The task is to find which of 10 crystals that contain boron has a minimum direct gap of 2.6 eV, within 0.1 eV. The minimum direct gap is calculated for one candidate at a time with LAK in VASP. We did not relax the structures with the same method: that step was done with PBE+D3(BJ).

To guide the choice, here is the mean atomic mass of every candidate, known before the search.

```
candidate	mean atomic mass (u)
AlBPN (P-6m2)	20.7
AlB7P4N4 (Pmm2)	17.7
AlB5N6 (P-6m2)	13.8
AlB7N8 (Imm2)	13.4
AlB3N4 (Imm2)	14.4
AlB7As8 (Imm2)	43.9
AlBN2 (P-6m2)	16.5
AlB5N6 (R32)	13.8
InB7P4N4 (Pmm2)	23.2
AlB7P8 (Imm2)	21.9
```

To choose the next candidate, the workflow relies on earlier results for crystals that contain boron: in these, a higher mean atomic mass mostly comes with a smaller minimum direct gap.

For the first candidate, AlB7N8, the calculation gives 3.4 eV.

Too high, so we choose a higher mean atomic mass. The next candidate is AlB7P4N4 (17.7 u), which gives 0.6 eV.

Drawing a straight line through the last two results, we expect the target near a mean atomic mass of 14.6 u. The closest remaining candidate is AlB3N4 at 14.4 u, which gives 3.4 eV.

Fitting a straight line to the last two results places the target at a mean atomic mass of about 15.3 u. AlBN2, at 16.5 u, is the closest of those left, and its result is 2.6 eV.

That settles it after four runs: this crystal is the one we were looking for.